**Finding the biaxial strain in the (001) plane at which ZrTi2Pb3O9 (Pmm2) reaches a given in-plane stress**

At which biaxial strain in the (001) plane does ZrTi2Pb3O9 (Pmm2) have an in-plane stress of -0.824 GPa, within 0.200 GPa? The calculations below, done with PBEsol in the unnamed code, answer this. The available settings for runs are -1, -0.5, +0.5 and +1 %, and no others.

Run one, at +1 %: 1.750 GPa.

The value so far is too high. Since more stretching needs more tensile stress, the next run was +0.5 %, which gave 0.835 GPa.

From a straight line through the last two points, the target falls at about -0.41 %. At -0.5 %, the nearest setting, the result is -0.764 GPa.

This lies within the tolerance of the target, which ends the search.